I looked for the biaxial strain in the (001) plane at which the minimum direct gap of AlInO3 (Cm) comes to 4.36 eV, within 0.01 eV, using PBE0@PBE in GPAW 26.7.0. The crystal structures had been relaxed with PBEsol before these calculations. Settings other than -3, -2, -1 and 0 % cannot be run.

I started at 0 %, which gives 4.48 eV. With the first run at the limit of the range giving a value that was too high, every remaining setting lies on one side of it. Next in line was -2 %, which gave 4.36 eV. The result is within the tolerance. The search is finished after two runs.